A target formation energy among crystals that contain nitrogen

This section looks for a crystal among 15 crystals that contain nitrogen whose formation energy is -0.916 eV/atom, within 0.050 eV/atom. Candidates are calculated one after another with rev-vdW-DF2 in Quantum ESPRESSO. The mean atomic mass is already known for every candidate and is listed below.

| candidate | mean atomic mass (u) |
|---|---|
| In3Sb2N (Immm) | 100.3 |
| GaB3P2N2 (P3m1) | 24.0 |
| B6PN5 (Cm) | 13.8 |
| GaBN2 (Pmma) | 27.1 |
| Ga3In2As2N3 (R3m) | 63.1 |
| GaIn2B3N6 (P-6) | 34.7 |
| AlInB2N4 (P3m1) | 27.4 |
| B2SbN (C2/m) | 39.3 |
| BN (Fmm2) | 12.4 |
| InBN2 (P-3m1) | 38.4 |
| CuBiHN (R3m) | 71.9 |
| B5SbN6 (Cm) | 21.7 |
| GaIn2N3 (Cmcm) | 56.9 |
| InBN2 (C2/m) | 38.4 |
| InAlN2 (Pmma) | 42.5 |

For crystals that contain nitrogen, earlier results suggest that the formation energy is mostly higher where the mean atomic mass is higher. Candidates are chosen with this in mind.

First in line is BN, with a formation energy of -1.363 eV/atom.

Too low. The search turns to GaIn2B3N6, whose mean atomic mass of 34.7 u is higher, and finds -0.312 eV/atom.

A linear estimate from the last two results gives a mean atomic mass of about 21.9 u. With 21.7 u, B5SbN6 is the closest of the remaining crystals, and it yields -0.941 eV/atom.

The search ends here, since this crystal meets the target of -0.916 eV/atom.